Using VASP 6.6.1 and LDA, a series of runs was performed on LiFeSeS (P3m1) to locate the share of Se replaced by Te at which its density equals 4.79 g/cm³ within 0.04 g/cm³. The available settings are limited to 0, 25, 75 and 100 %.

The value obtained at 100 %, the starting point, is 4.91 g/cm³.

With the first run at the outermost setting and its value too high, only settings on the opposite side are left to consider. The next run, at 25 %, gives 4.41 g/cm³.

A linear estimate from the last two results places the target near 82 %, so the next run is made at 75 %, yielding 4.77 g/cm³.

This agrees with the target of 4.79 g/cm³ within the tolerance, and the search ends after three runs.